Screening crystals that contain barium by maximum zone-centre phonon frequency without LO shift

I searched 13 crystals that contain barium for a maximum zone-centre phonon frequency without LO shift of 781.61 cm⁻¹, with a tolerance of 20.00 cm⁻¹, calculating one candidate at a time with r2SCAN in VASP 6.6.1.

The table below lists the bulk modulus of every candidate, as known from earlier calculations.

| candidate | bulk modulus (GPa) |
|---|---|
| Ba2BiAsO6 (Fm-3m) | 143 |
| Ba2HfTiO6 (Fm-3m) | 178 |
| Ba2MnWO6 (Fm-3m) | 137 |
| BaWO3 (cubic perovskite) | 206 |
| BaSe (rock salt) | 38 |
| Ba3P (P6_3/mcm) | 10 |
| BaAlGa (P-6m2) | 40 |
| BaAlGe (P-6m2) | 48 |
| BaPbO2 (P4/mmm) | 88 |
| BaSi2 (P4_332) | 57 |
| BaMoO3 (cubic perovskite) | 194 |
| BaAlSn (P-6m2) | 41 |
| BaSiF6 (R-3m) | 65 |

Among crystals that contain barium, a higher bulk modulus has mostly gone with a higher maximum zone-centre phonon frequency without LO shift in earlier results. I relied on that when picking candidates.

1. For BaAlGe, my first candidate, the maximum zone-centre phonon frequency without LO shift is 343.79 cm⁻¹.
2. To bring the value up, Ba2HfTiO6 is chosen for its higher bulk modulus (178 GPa). Result: 790.64 cm⁻¹.

So this crystal is the answer, after two runs.